Which of 13 crystals that contain sulfur has a minimum direct gap of 0.71 eV, within 0.10 eV? To find out, I calculated the minimum direct gap of the candidates one at a time with PBE+D4 in VASP. Before these calculations, the structures were relaxed with PBEsol.

The mean atomic mass is already known for every candidate and is listed below:

```
candidate       mean atomic mass (u)
CaSO4 (F-43m)                   22.7
MgZn3S4 (Pm)                    43.6
ZnS (wurtzite)                  48.7
Zn3CdSO3 (Pm)                   48.6
Cd4TeSe2S (Pm)                  95.9
ZnS (P6_3mc)                    48.7
MgCd3S4 (Cmmm)                  61.2
CsCu3S2 (C2/m)                  64.6
Cu6HS2Cl (C2)                   48.2
Na6HS2Cl (C2)                   23.9
InS (Pnnm)                      73.4
Cd2SeS (R3m)                    84.0
Ag6HS2Cl (C2)                   74.8
```

To choose the next candidate, I relied on earlier results for crystals that contain sulfur: those with a higher mean atomic mass mostly show a smaller minimum direct gap.

The first calculation, for ZnS (P6_3mc), gave 2.27 eV. That is too high, so I took a crystal with a higher mean atomic mass next: InS, with a mean atomic mass of 73.4 u. It gave 1.59 eV. This value is too high. A higher mean atomic mass was called for, so I chose Cd2SeS, at 84.0 u, which gave 0.74 eV. The search can stop here, as this crystal matches the target value, 0.71 eV.